The biaxial strain in the (0001) plane that gives WMoSeS3 (P3m1) a chosen minimum direct gap

This entry records a search for the biaxial strain in the (0001) plane at which WMoSeS3 (P3m1) attains a minimum direct gap of 1.759 eV to within 0.020 eV, using LDA in PySCF. Atomic positions and cells were taken from a prior relaxation with r2SCAN+D3(BJ). Calculations for this entry are available only at -1.2, 0, +1.2 and +2.4 %.

A first calculation at 0 % returns 1.576 eV.

The result is below what is sought. To learn which way the setting should change, a second calculation is done at −1.2 %, which gives 1.752 eV.

The value is close enough to the target of 1.759 eV, which ends the search after two runs.